Here the search runs over 13 crystals that contain tellurium, seeking a mean nearest-neighbour distance of 2.75 Å within 0.03 Å. We compute one candidate at a time, with PBE in GPAW. We already have the mean atomic mass for all candidates. These values are listed here.

| candidate | mean atomic mass (u) |
|---|---|
| ZnCd2Te2Se (P3m1) | 104.06 |
| CdHgTeS (Pmm2) | 118.16 |
| CuAg2TeS3I (Cm) | 78.75 |
| LiInTe2 (P-4m2) | 94.24 |
| ZnCd3Te4 (Cm) | 114.13 |
| ZnBe3Hg2Te6 (P3m1) | 104.93 |
| BaCd3Te4 (Pm-3m) | 123.12 |
| MgZn2TeSe2 (P3m1) | 73.43 |
| Si2Te3S (C2) | 78.50 |
| KLiCu2Te2 (P-3m1) | 71.39 |
| Ga3InTe4 (I422) | 104.30 |
| Ba2ZnTeO6 (Fm-3m) | 56.36 |
| GaTe (CsCl type) | 98.66 |

We choose with a rule drawn from earlier results for crystals that contain tellurium: a higher mean atomic mass mostly means a larger mean nearest-neighbour distance.

We start with Si2Te3S, whose mean nearest-neighbour distance comes out as 2.36 Å. To bring the value up, we pick ZnBe3Hg2Te6, whose mean atomic mass of 104.93 u is higher. This yields 2.56 Å. The result lies below the target. We therefore move to ZnCd3Te4, with a higher mean atomic mass of 114.13 u, and obtain 2.77 Å. The search is therefore over: this crystal meets the requirement.